Among 8 sheets that contain zirconium, the aim is a band gap of 0.46 eV (tolerance 0.04 eV). Candidates are calculated one by one using PBE+D3(BJ) in VASP 6.6.1. Previous calculations provide the following values of mean nearest-neighbour distance for the candidates:

| candidate | form | mean nearest-neighbour distance (Å) |
|---|---|---|
| ZrS2 | 3 layers | 2.559 |
| ZrAsBr | 3 layers | 2.689 |
| ZrTiBr2 | single layer | 2.688 |
| ZrHf4Se10 | single layer | 2.672 |
| ZrHfTi2Se8 | single layer | 2.590 |
| ZrTiSe4 | 2 layers | 2.587 |
| ZrHfSeS3 | 2 layers | 2.561 |
| ZrPCl | single layer | 2.582 |

The choice of the next candidate follows a trend seen in earlier results for sheets that contain zirconium: a larger mean nearest-neighbour distance mostly accompanies a smaller band gap.

The search begins with ZrPCl. Its calculated band gap is 2.06 eV.

Since the value lies above the target, we choose ZrAsBr, a crystal with a larger mean nearest-neighbour distance (2.689 Å). It returns 0.36 eV.

Linear estimation gives a mean nearest-neighbour distance of about 2.683 Å for the target. Among the candidates left, ZrTiBr2 lies nearest at 2.688 Å, and its result is 0.00 eV.

Contrary to the expected trend, ZrTiBr2 moves the result away from the target. The mean nearest-neighbour distance is clearly not the whole story. Since the value lies below the target, we choose ZrHf4Se10, a crystal with a smaller mean nearest-neighbour distance (2.672 Å). It returns 0.47 eV.

After four runs, this crystal is identified as the one sought.